For WSnO4 (Pnna), the biaxial strain in the (010) plane is sought at which the strain normal to the plane equals 0.647 % to within 0.100 %. The runs were made in VASP 6.6.1 with r2SCAN. Calculations can be carried out only at the following settings: -2.4, -1.2, +1.2 and +2.4 %.

A first run was made at -2.4 %, giving 1.336 %. The value obtained so far is too high. Since a crystal that is stretched in a plane usually gets thinner across it, the next run is made with -1.2 %, which gives 0.656 %. The value is accepted, since it falls within the tolerance of the target. The search ends after two runs.